### Tuning the density of Te (P3_121) by biaxial strain in the (0001) plane

The question is at which biaxial strain in the (0001) plane the density of Te (P3_121) reaches 6.65 g/cm³, within 0.01 g/cm³. Calculations with PBE+D3(BJ) in VASP answer it. Runs are available only at -0.75, 0, +0.75 and +1.5 %.

The search starts at 0 %. The result is 6.61 g/cm³.

The last result was too low. The next setting was chosen on the side indicated by a known effect. That effect is that stretching a crystal usually lowers its density. With −0.75 %, the value is 6.67 g/cm³.

No setting meets the target of 6.65 g/cm³. The two neighbouring settings −0.75 % and 0 % give results on either side of it. Both miss the tolerance. The best available setting is −0.75 %, which gives 6.67 g/cm³. Linear interpolation puts the target near −0.50 %.